Which pressure gives Ti2Si3C5 (P3m1) the density we want?

For Ti2Si3C5 (P3m1), which pressure gives a density of 3.55 g/cm³, within 0.01 g/cm³? I find out by running r2SCAN calculations in VASP. Keep in mind that the calculations cover just 0, 2, 4 and 8 GPa. Values in between were not computed.

My first run, at 0 GPa, gives 3.49 g/cm³. The value so far is too low. Since pressure raises the density, I know which side to search on, and I try 2 GPa next. It gives 3.52 g/cm³. I fit a straight line to the last two runs and read off about 4.0 GPa. The run at 4 GPa, the nearest available setting, gives 3.55 g/cm³. Close enough: the search finishes here, after three runs in total.